The effective hole mass of 9 crystals of four elements is not yet known. One with 0.64 mₑ, within 0.06 mₑ, is wanted. They are calculated one at a time with PBE in VASP 6.6.1. The minimum direct gap of each candidate is known from earlier calculations. The table lists it.

```json
[
  {"candidate": "HfSnPb2O6", "structure": "I4/m", "minimum direct gap (eV)": 2.48},
  {"candidate": "Sr3ZrTi2O9", "structure": "P4/mmm", "minimum direct gap (eV)": 2.07},
  {"candidate": "Li16Ta2N8O", "structure": "R-3", "minimum direct gap (eV)": 3.50},
  {"candidate": "Sr2CaZr2O7", "structure": "I4mm", "minimum direct gap (eV)": 3.41},
  {"candidate": "BaSrAg4O4", "structure": "C2", "minimum direct gap (eV)": 1.58},
  {"candidate": "TaNbH2O6", "structure": "C2/c", "minimum direct gap (eV)": 3.80},
  {"candidate": "Zr2Rh2BiSb", "structure": "R3m", "minimum direct gap (eV)": 1.41},
  {"candidate": "Al6SbAs3P2", "structure": "Cm", "minimum direct gap (eV)": 1.31},
  {"candidate": "NaLiNb2S6", "structure": "R3", "minimum direct gap (eV)": 1.08}
]
```

Among crystals of four elements, those with a larger minimum direct gap mostly have a larger effective hole mass. Earlier results show this. The search uses it. Sr3ZrTi2O9 goes first and gives 1.46 mₑ. Since this exceeds the target, the search moves to a smaller minimum direct gap. Al6SbAs3P2 has 1.31 eV and gives 0.29 mₑ. A straight line through the last two results reaches the target at a minimum direct gap near 1.54 eV. The closest candidate still left is BaSrAg4O4 (1.58 eV), which gives 0.76 mₑ. Joining the last two results with a straight line gives a target minimum direct gap of about 1.51 eV. Next is Zr2Rh2BiSb, the closest left at 1.41 eV. It gives 0.41 mₑ. The expected range for the minimum direct gap is 1.41 eV to 1.58 eV. It follows from the results so far and the rule that guided the search. No untried candidate lies inside it. The closest result was BaSrAg4O4's, at 0.76 mₑ. The search ends here.